Which of the crystals of space group P3m1 has the wanted Debye temperature?

Using rigid-ion Morse in LAMMPS, I calculate the Debye temperature of one candidate at a time until one of 14 crystals of space group P3m1 reaches 364.70 K, within 3.00 K.

For every candidate I already know the mean atomic mass, as the following table shows.

| candidate | mean atomic mass (u) |
|---|---|
| MgZn2O3 | 33.8 |
| Mg5CoO6 | 23.0 |
| Mg4Zn3NiO8 | 30.0 |
| Mg4TiSiO8 | 21.5 |
| Zn5CoO6 | 40.2 |
| MnZn5O6 | 39.8 |
| MgZn5O6 | 37.3 |
| MgCoO2 | 28.8 |
| ZnCoO2 | 39.1 |
| CaZnO2 | 34.4 |
| MgZnO2 | 30.4 |
| Zn4SiGeO8 | 35.0 |
| Mg3Co5O8 | 31.0 |
| MgCo7O8 | 35.3 |

Earlier results on crystals of space group P3m1 link a higher mean atomic mass to a lower Debye temperature in most cases, and I rely on that when picking candidates.

First I calculate MgZn5O6, which gives 394.70 K.

The result lies above the target. Next I take MnZn5O6, with a higher mean atomic mass of 39.8 u, and obtain 364.64 K.

This crystal meets the requirement, so no further candidates need to be checked.